The 14 candidates are crystals of space group R-3m, and the aim is a static permittivity of 21.46 within 0.50. Calculations use PBE in VASP 6.6.1, one candidate per run. The candidates and their minimum direct gap, taken from earlier calculations:

| candidate | minimum direct gap (eV) |
|---|---|
| NaHF2 | 6.99 |
| NaAgCl2 | 2.57 |
| NaBiF4 | 4.47 |
| LiHF2 | 8.27 |
| LaCuO2 | 2.55 |
| CsNaF2 | 5.46 |
| SrCN2 | 4.17 |
| NaYbS2 | 3.27 |
| BaMgC2O6 | 4.15 |
| NaYbSe2 | 2.95 |
| HfSi5N8 | 1.89 |
| NaLuS2 | 3.24 |
| Sr2NF | 1.57 |
| NaYbTe2 | 2.35 |

Previous results for crystals of space group R-3m indicate that a larger minimum direct gap mostly comes with a lower static permittivity. Candidates were chosen with this in mind.

1. For NaAgCl2, taken first, the static permittivity is 10.45.
2. Since the last value falls short of the target, a candidate with a smaller minimum direct gap is chosen. Sr2NF (1.57 eV) gives 25.51.
3. The last two results, joined by a straight line, point to a minimum direct gap of about 1.84 eV. Nearest among those left is HfSi5N8 (1.89 eV), which gives 21.42.

This crystal meets the target. The search was completed in three runs.